The task is to find the biaxial strain in the (0001) plane at which Ba3WO6 (R-3) has a minimum direct gap of 3.085 eV. A deviation of 0.005 eV is allowed. Each run uses PBEsol in VASP 6.6.1. Settings in between cannot be run. The allowed settings are -0.8, 0, +0.8 and +1.6 %.

The first run is at -0.8 %. It gives 3.099 eV. The first run used the setting at one end of the range, and its result was too high. Only settings on one side of it are left. The next run uses 0 %. It gives 3.072 eV. The target, 3.085 eV, falls between the results for -0.8 % and 0 %. No setting lies between these two. Neither result is close enough. The best available is 0 %, which gives 3.072 eV. Linear interpolation puts the target at about -0.39 %.